**Biaxial strain in the (001) plane and the minimum optical phonon frequency of ScAl2GaN4 (P-42m)**

We seek the biaxial strain in the (001) plane for which the calculated minimum optical phonon frequency of ScAl2GaN4 (P-42m) equals 191.12 cm⁻¹ within 0.60 cm⁻¹. All runs use MACE-MPA-0 in MACE. The admissible settings are 0, +1.2, +2.4 and +3.6 %, and no values between them are computed.

At 0 %, the starting point, the result is 194.23 cm⁻¹. An extreme setting was used first, and the value it produced is above the target. Because no setting lies further out, the search proceeds inward to +2.4 %, which gives 186.59 cm⁻¹. The last two results, joined by a straight line, meet the target at about +1.0 %. At +1.2 %, the available setting closest to this, the result is 191.34 cm⁻¹. The result lies within the tolerance of the target value, and the search stops after three runs.